Find the share of V replaced by Cr for which the lattice parameter a of V2Te3 (R-3) equals 6.8412 Å, within 0.0020 Å. The calculations use PET-OMat-S and run in UPET. The allowed settings are 0, 25, 50, 75 and 100 %. We cannot run a calculation at any other setting.

The first setting is 75 %. The value there is 6.8712 Å.

The value is above the target. We do not yet know the direction. A second run at 50 % gives 6.8491 Å.

The value moved toward the target but did not reach it. So we continue to 25 %. It gives 6.8467 Å.

The direction was right. The step was too small. A run at 0 % gives 6.8414 Å.

This is within the tolerance, so the search ends.